## The density of NaCl (rock salt) as a function of pressure

At which pressure does NaCl (rock salt) reach a density of 2.09 g/cm³, within 0.02 g/cm³? We answer this with PET-OMat-S calculations in UPET 0.3.1. Only the settings 0, 2, 4, 6 and 8 GPa are available for runs.

First, at 6 GPa: 2.50 g/cm³. So far the result is too high. Given that pressure raises the density, 2 GPa is the natural next step, and it gives 2.26 g/cm³.

The linear estimate from the last two runs is about -0.8 GPa. At 0 GPa, the nearest setting available, the result is 2.10 g/cm³. The target of 2.09 g/cm³ is thus met within the tolerance after three runs.